Among 9 crystals that contain sodium, we look for a formation energy of −0.7204 eV/atom, within 0.0600 eV/atom. Calculations with PBE in VASP 6.6.1 handle one candidate at a time.

The volume per atom of every candidate is known from previous calculations. Here they are.

```json
[
  {"candidate": "Na4AgCl5", "structure": "Immm", "volume per atom (Å³)": 22.8},
  {"candidate": "NaBiO2", "structure": "R-3m", "volume per atom (Å³)": 15.6},
  {"candidate": "Na3TaH6O7", "structure": "R3", "volume per atom (Å³)": 10.4},
  {"candidate": "CsKNa2Au4", "structure": "Pmmm", "volume per atom (Å³)": 28.9},
  {"candidate": "Ba6NaSc", "structure": "P-6m2", "volume per atom (Å³)": 53.1},
  {"candidate": "NaVSe2", "structure": "R-3m", "volume per atom (Å³)": 21.2},
  {"candidate": "NaCoPd2Si2", "structure": "Imm2", "volume per atom (Å³)": 15.6},
  {"candidate": "NaLiNb2Se6", "structure": "R3", "volume per atom (Å³)": 24.1},
  {"candidate": "Na2Sr6BiSbO12", "structure": "R-3", "volume per atom (Å³)": 15.4}
]
```

Among crystals that contain sodium, a larger volume per atom usually goes with a higher formation energy. The search uses this as a guide. The search opens with CsKNa2Au4. Its formation energy is −0.2475 eV/atom. That is too high, so the next candidate should have a smaller volume per atom. The choice is NaVSe2, whose volume per atom is 21.2 Å³. It gives −0.8622 eV/atom. Drawing a straight line through the last two results suggests a volume per atom of about 23.0 Å³. Next is Na4AgCl5, which comes nearest with 22.8 Å³. It returns −1.5556 eV/atom. The guide misleads here. The result for Na4AgCl5 moved away from the target, showing that the volume per atom is not everything. We keep going. Since the value falls short of the target, NaLiNb2Se6 follows, with a larger volume per atom of 24.1 Å³. It yields −0.7296 eV/atom. It lies within the tolerance, so this is the crystal that was sought. The search took four runs.